Which of these 10 crystals of space group P-6 has an elastic constant C33 of 310.91 GPa, within 20.00 GPa? We calculate the elastic constant C33 one candidate at a time, using PET-OMat-S in UPET 0.3.1.

The candidates and their mean nearest-neighbour distance, as found in earlier calculations, are as follows.

| candidate | mean nearest-neighbour distance (Å) |
|---|---|
| Ta2CrN3 | 2.0502 |
| TaMoN2 | 2.0591 |
| Ta2MoN3 | 2.0737 |
| Pd6SiGe2 | 2.5038 |
| Ta2WN3 | 2.0790 |
| Hf6FeTeS | 2.6638 |
| Nb3Co3Si2Ge | 2.4601 |
| Ta2NbV3N6 | 1.9986 |
| TaCrC2 | 2.0096 |
| Ir3Mo3SiGe2 | 2.4523 |

Earlier results for crystals of space group P-6 show that a larger mean nearest-neighbour distance mostly goes with a lower elastic constant C33. This guides the choice.

1. We start with Ta2WN3. Result: 621.86 GPa.
2. Too high. Next is a crystal with a larger mean nearest-neighbour distance: Nb3Co3Si2Ge, at 2.4601 Å. It gives 261.06 GPa.
3. Linear estimate from the last two results: mean nearest-neighbour distance near 2.4074 Å. Closest remaining candidate: Ir3Mo3SiGe2, at 2.4523 Å. Result: 323.82 GPa.

The target was 310.91 GPa. This crystal meets it, so the search stops.